A crystal with a band gap of 1.026 eV, within a tolerance of 0.070 eV, is sought among 13 crystals of space group Cm that contain nitrogen. Calculations are performed one crystal at a time, with LDA in SIESTA 5.4.2.

The mean atomic mass of each candidate is already known and is listed below.

\begin{tabular}{lr}
\hline
candidate & mean atomic mass (u) \\
\hline
Al3B3SbN5 & 25.43 \\
Ga5InN6 & 45.62 \\
Ga6As4PN & 63.58 \\
Y3Ga2In3N8 & 53.92 \\
Al2Ga2PN3 & 33.30 \\
Sc3AlB2N6 & 22.29 \\
Y3Sc2In3N8 & 50.82 \\
AlB2PN2 & 17.93 \\
Ga3As2N & 62.17 \\
Al3GaIn2N6 & 38.70 \\
InBSbN & 65.35 \\
ScAl3N4 & 22.74 \\
AlIn4As3N2 & 73.90 \\
\hline
\end{tabular}

Among crystals of space group Cm that contain nitrogen, a higher mean atomic mass has mostly been found together with a smaller band gap in earlier results, and the search is guided accordingly.

A first calculation for AlIn4As3N2 gave a band gap of 0.000 eV.

To bring the value up, the next pick had a lower mean atomic mass. It was Y3Ga2In3N8, whose mean atomic mass was 53.92 u, and the result was 1.007 eV.

The target of 1.026 eV is thereby met within the tolerance, and this crystal is identified as the one sought.